# Locating a target formation energy within a set of crystals that contain lanthanum

We sought which of 12 crystals that contain lanthanum has a formation energy of −3.2105 eV/atom, within 0.1000 eV/atom, calculating the formation energy one candidate at a time with r2SCAN in VASP 6.6.1. The following table lists the mean atomic mass, already known, for each of the candidates.

```
candidate            mean atomic mass (u)
LaScAl2O6 (Fm-3m)                   33.38
KLaZr2O6 (P4/mmm)                   45.64
LaLuCO (R3m)                        85.47
CaLaScO4 (I4mm)                     41.13
LaCu2 (P6/mmm)                      88.67
LaYTi2O6 (P4/mmm)                   41.95
Li2LaYCu4P4 (P-3m1)                 51.65
Sr2LaHfO6 (Fm-3m)                   58.86
KLaHf2O6 (Fm-3m)                    63.10
LaMnO3 (R-3)                        48.37
LaAlPbO4 (I4mm)                     62.44
LaCrSe3 (R-3c)                      85.56
```

Earlier results for crystals that contain lanthanum show that those with a higher mean atomic mass mostly have a higher formation energy. This guides the choice among the candidates.

1. A first calculation for LaCrSe3 gives −1.4875 eV/atom.
2. Being too high, this led us to a candidate with a lower mean atomic mass, namely Sr2LaHfO6 (58.86 u), for which the calculation gives −3.1429 eV/atom.

As this value agrees with −3.2105 eV/atom within the tolerance, this is the crystal sought, and the search ends here.